We looked for the biaxial strain in the (001) plane that brings the mean nearest-neighbour distance of ZrTi2VC4 (C2/m) to 2.115 Å (tolerance 0.002 Å), calculating with LDA in SIESTA. Only -3.6, -2.4, -1.2 and 0 % can be used as settings for the runs.

Starting at -2.4 %, we obtain 2.098 Å. The current value is too low. As stretching a crystal usually moves its atoms apart, -1.2 % is the sensible next step, and it gives 2.114 Å. Close enough to 2.115 Å, so the search is complete.